# Searching among crystals of space group P4_2/mnm for a given formation energy

Our search covers 9 crystals of space group P4_2/mnm. The target is a formation energy of −1.1551 eV/atom with a tolerance of 0.1000 eV/atom. Each step is one calculation with MACE-MPA-0 in MACE. Earlier calculations give the mean nearest-neighbour distance of each candidate. The table below lists these values.

| candidate | mean nearest-neighbour distance (Å) |
|---|---|
| Cs3PtO2 | 2.473 |
| MgO | 1.969 |
| MgSb2O6 | 2.010 |
| Ga3Ir | 2.459 |
| CdBi2O6 | 2.172 |
| HgBi2O6 | 2.187 |
| Ga3Co | 2.356 |
| MgNb2O6 | 2.016 |
| MgTa2O6 | 2.005 |

A trend from earlier results guides the choice. Among crystals of space group P4_2/mnm, those whose mean nearest-neighbour distance is larger mostly have a formation energy that is higher.

We start the search with HgBi2O6 and obtain −0.8207 eV/atom. That is too high, so next we pick a crystal with a smaller mean nearest-neighbour distance: MgNb2O6, at 2.016 Å. It gives −2.7801 eV/atom. Following the straight line through the last two results leads to a mean nearest-neighbour distance near 2.158 Å. The best match left is CdBi2O6, at 2.172 Å. Its value is −1.0332 eV/atom. The search ends here without a match. Judging by the results so far and the rule that guided the search, the wanted crystal should have a mean nearest-neighbour distance between 2.016 Å and 2.172 Å. None of the untried candidates falls in that range. The closest result came from CdBi2O6, at −1.0332 eV/atom.